The goal is to find the pressure that gives NaLi3H8N4 (C2) a band gap of 3.498 eV, within 0.030 eV. Calculations with r2SCAN in the unnamed plane-wave code are used for this. The calculations can only be done at 0, 1.5, 3 and 4.5 GPa.

At 0 GPa, the first run gives 3.175 eV.

The first result, taken at the outermost setting, was under the target. The search can only move one way from there, so 3 GPa followed, giving 3.565 eV.

The target lies between the results at 0 GPa and 3 GPa. So the next run is at 1.5 GPa, between them. It gives 3.397 eV.

Between 1.5 GPa and 3 GPa there is no further setting. The target of 3.498 eV lies between their two results. Still, both are outside the tolerance. Of the two, 3 GPa comes closest with 3.565 eV. A linear estimate gives about 2.4 GPa for the target.